Which of 9 films with (11-20) faces has an electron affinity of 3.95 eV, within 0.08 eV? We calculate the electron affinity one candidate at a time with PBE+D3 in SIESTA 5.4.2. The geometries come from an earlier relaxation with PBEsol. Earlier calculations give the band gap of each candidate, listed below.

<table>
<tr><th>candidate</th><th>crystal structure</th><th>film</th><th>band gap (eV)</th></tr>
<tr><td>Al4GaSb3P2(11-20)</td><td>R3m</td><td>8.3 Å</td><td>0.81</td></tr>
<tr><td>AlInCdO4(11-20)</td><td>R3m</td><td>8.3 Å</td><td>1.24</td></tr>
<tr><td>MgZn2CdO4(11-20)</td><td>P3m1</td><td>5.0 Å</td><td>1.76</td></tr>
<tr><td>AlInO3(11-20)</td><td>R3c</td><td>7.7 Å</td><td>1.83</td></tr>
<tr><td>GaIn3P4(11-20)</td><td>R3m</td><td>10.2 Å</td><td>1.09</td></tr>
<tr><td>NaLaO2(11-20)</td><td>R-3m</td><td>7.3 Å</td><td>2.86</td></tr>
<tr><td>AlBN2(11-20)</td><td>R3m</td><td>8.5 Å</td><td>2.36</td></tr>
<tr><td>AlGa4Sb5(11-20)</td><td>R3m</td><td>8.7 Å</td><td>0.67</td></tr>
<tr><td>Zn2TeSe(11-20)</td><td>R3m</td><td>8.3 Å</td><td>2.12</td></tr>
</table>

Among films with (11-20) faces, a larger band gap has mostly gone with a smaller electron affinity in earlier results. We use that to guide the choice.

1. The search begins with NaLaO2(11-20). Its electron affinity is 0.58 eV.
2. Below the target. Al4GaSb3P2(11-20) has a smaller band gap, 0.81 eV, and gives 4.04 eV.
3. The value lies above the target, and GaIn3P4(11-20), whose band gap of 1.09 eV is larger, is tried next. The result is 3.98 eV.

That matches the target of 3.95 eV, and the search ends after three runs.